## Which value of the biaxial strain in the (100) plane gives TiTaN (P4/nmm) the required density

Let us find the biaxial strain in the (100) plane at which TiTaN (P4/nmm) reaches a density of 10.424 g/cm³, to within 0.010 g/cm³. We try settings one at a time, calculating each with the unnamed plane-wave code at the PBE level. Only the settings -1, -0.5, 0, +0.5 and +1 % are open to us, so we work with these.

Run one is at 0 % and yields 10.543 g/cm³.

The value so far is too high. Since stretching a crystal usually lowers its density, the next setting should be +1 %. It gives 10.421 g/cm³. That is within the tolerance of the target, so no further runs are needed.